## Finding the share of Te replaced by S that gives ZnCd2Te3 (C2) a chosen formation energy

The question now is at which share of Te replaced by S the formation energy of ZnCd2Te3 (C2) reaches -0.472 eV/atom, to within 0.020 eV/atom. I answer it with LDA calculations in SIESTA 5.4.2. Keep in mind that the only settings I am able to compute are 0, 16.7, 50, 83.3 and 100 %.

Starting at 16.7 %, I find -0.334 eV/atom.

The result lies above the target, and a second run is needed to find the direction. At 50 % it comes out at -0.466 eV/atom. That is within the tolerance, so I stop here.